Out of 12 crystals of space group I-4 that contain sulfur, I want one whose band gap comes to 3.3 eV within 0.1 eV. The calculations use LDA in GPAW 26.7.0, and I do them for one candidate at a time. Structural relaxation was done separately, with PBEsol, before the calculations reported here.

Known values of the mean atomic mass for all candidates:

\begin{tabular}{lr}
\hline
candidate & mean atomic mass (u) \\
\hline
In2CuAgS4 & 66.2 \\
In2HgS4 & 79.8 \\
NiCu2PbS4 & 65.2 \\
NaLiGa2S4 & 37.2 \\
Tl2CuAgS4 & 88.6 \\
SiGeS4 & 38.2 \\
Ga2HgS4 & 66.9 \\
MgZnCd2S4 & 55.3 \\
LiSiBS4 & 24.9 \\
MgAg2SiS4 & 49.5 \\
AlGaCdS4 & 48.2 \\
ZnCdC4S4N4 & 29.3 \\
\hline
\end{tabular}

Earlier results for crystals of space group I-4 that contain sulfur show that those with a higher mean atomic mass mostly have a smaller band gap. This relation guides the choice among the candidates.

The first calculation, for In2CuAgS4, gives a band gap of 0.0 eV.

That is too low, so the next candidate should have a lower mean atomic mass. I chose ZnCdC4S4N4, whose mean atomic mass is 29.3 u. It gives 3.4 eV.

This crystal meets the criterion, so I stopped after two runs.